## Lattice thermal conductivity at 300 K screening of crystals that contain sulfur against a target value

The aim is to find which of 12 crystals that contain sulfur has a lattice thermal conductivity at 300 K of 12.0 W/(m K), to within 0.4 W/(m K). The lattice thermal conductivity at 300 K is calculated for one candidate at a time with PET-OMat-S in UPET. The transverse speed of sound of each candidate is known from earlier calculations and is listed below.

<table>
<tr><th>candidate</th><th>transverse speed of sound (km/s)</th></tr>
<tr><td>Mg2SeS (P-4m2)</td><td>2.53</td></tr>
<tr><td>Zn3TeS2 (I-4m2)</td><td>2.40</td></tr>
<tr><td>Li2S (antifluorite)</td><td>4.45</td></tr>
<tr><td>ZnBeS2 (P-4m2)</td><td>3.69</td></tr>
<tr><td>Zn5CdSe2S4 (P3m1)</td><td>2.47</td></tr>
<tr><td>MgZn2SeS2 (P3m1)</td><td>2.59</td></tr>
<tr><td>Cd2SeS (P3m1)</td><td>1.80</td></tr>
<tr><td>Mg2ZnCdS4 (P3m1)</td><td>2.55</td></tr>
<tr><td>CdHg2S3 (Imm2)</td><td>1.65</td></tr>
<tr><td>KIrS2 (P-3m1)</td><td>2.60</td></tr>
<tr><td>Ga2Se2S (Imm2)</td><td>2.17</td></tr>
<tr><td>Al4CdAs4S (R3m)</td><td>3.01</td></tr>
</table>

In earlier work on crystals that contain sulfur, those with a higher transverse speed of sound were mostly found to have a higher lattice thermal conductivity at 300 K. Candidates are picked with this in mind. A first calculation, for ZnBeS2, returns 23.8 W/(m K). With the value above the target, a candidate with a lower transverse speed of sound is needed, and Ga2Se2S (2.17 km/s) gives 7.5 W/(m K). Linear estimate from the last two results: transverse speed of sound about 2.59 km/s. Closest remaining candidate: MgZn2SeS2, at 2.59 km/s. Result: 12.1 W/(m K). This crystal is therefore the one being looked for.